Target in-plane stress of Mo2TeSeS2 (P3m1): determination of the biaxial strain in the (0001) plane

Target: an in-plane stress of 3.51 GPa for Mo2TeSeS2 (P3m1), within 0.40 GPa, set by biaxial strain in the (0001) plane. Runs use PBE+D3(BJ) in GPAW 26.7.0. Calculations are available only at -2.4, -1.2, +1.2 and +2.4 %.

A first run at +1.2 % yields 2.72 GPa.

The current value is too low. It is known that more stretching needs more tensile stress, so the search moves to +2.4 % and obtains 4.91 GPa. No setting meets the tolerance. The target 3.51 GPa lies between the results for +1.2 % and +2.4 %, but neither is close enough. The nearest is +1.2 %, with 2.72 GPa. Linear interpolation reaches the target at about +1.6 %.